For ScAl2InN4 (I-4) we seek the biaxial strain in the (001) plane that brings its minimum direct gap to 2.632 eV, allowing a tolerance of 0.007 eV. The calculations are run with PBE in VASP. The settings at which a run can be made are -1, 0, +1 and +2 %, and none besides.

At 0 % the calculation gives 2.669 eV. Too high so far. To learn which way the value moves, we add a run at −1 %, which yields 2.698 eV. From a linear estimate, about +1.3 % should hit the target. The closest available setting is +1 %, and its result is 2.634 eV. The value is now close enough to 2.632 eV, and no further runs are needed.

Collecting the runs together in the order in which they were made gives the following table.

| strain (%) | minimum direct gap (eV) |
|---|---|
| 0 | 2.669 |
| −1 | 2.698 |
| 1 | 2.634 |